The task was to find the strain along [1-100] under uniaxial stress that brought the volume per atom of TaSe2 (P6_3/mmc) to 22.41 Å³, within 0.03 Å³. Each run was an r2SCAN+D3(BJ) calculation done in the unnamed plane-wave code. We restricted ourselves to -2.4, -1.2, 0, +1.2 and +2.4 %, because no calculations could be carried out at any other setting.

Our first run was at 0 %. It gave 22.26 Å³. We were too low at this stage. Since stretching a crystal usually gives it more volume, we moved to +1.2 %, on the side that should correct this. That run gave 22.41 Å³. This was within the tolerance, so the search stopped here.